We search 16 crystals that contain aluminium for a minimum direct gap of 0.8 eV, within 0.1 eV, running PBE in SIESTA 5.4.2 for one candidate at a time. All structures used here come from a prior relaxation with PBEsol. The table below gives the known mean atomic mass of every candidate.

```
candidate,structure,mean atomic mass (u)
Al3GaIn2N6,Cm,38.7
TaNbAl2O8,Cm,38.0
Al2GaAsP2,Imm2,43.4
AlGa5N6,P3m1,38.3
AlH3,R-3c,7.5
YAlInN3,C2/m,45.5
Al3In2As5,I-4m2,68.5
NbAlPb2O6,P4/mmm,63.0
SrHfAl2O6,I-42m,41.6
AlGaIn2S6,R3,51.9
ScAlInN3,I4mm,38.1
LaYAl2O6,I-42m,37.8
Al3In2As5,R3m,68.5
Al2Ga3InN6,P3m1,38.5
ScAl3O6,R3,22.2
Al4Sb3P,P-43m,63.0
```

Earlier results for crystals that contain aluminium show that those with a higher mean atomic mass mostly have a smaller minimum direct gap. We use this to guide the choice.

We start with SrHfAl2O6. Its minimum direct gap comes out as 3.3 eV. That result is too high, so a crystal with a higher mean atomic mass comes next: Al3In2As5 (R3m), whose mean atomic mass is 68.5 u. It gives 0.8 eV. This crystal meets the target, and the search ends after two runs.